**Finding the pressure at which SiGe2SnO8 (P3) reaches a target volume per atom**

This search varies the pressure for SiGe2SnO8 (P3) until its volume per atom comes within 0.20 Å³ of 16.05 Å³. Each run uses MACE-MPA-0 in MACE. Runs are possible only at 0, 5, 10 and 15 GPa.

Starting at 0 GPa, the calculation returns 19.00 Å³.

Because pressure lowers the volume per atom, a value that is too high calls for a step toward 10 GPa. That run yields 15.91 Å³. With this result inside the tolerance, the search ends. It takes two runs in all.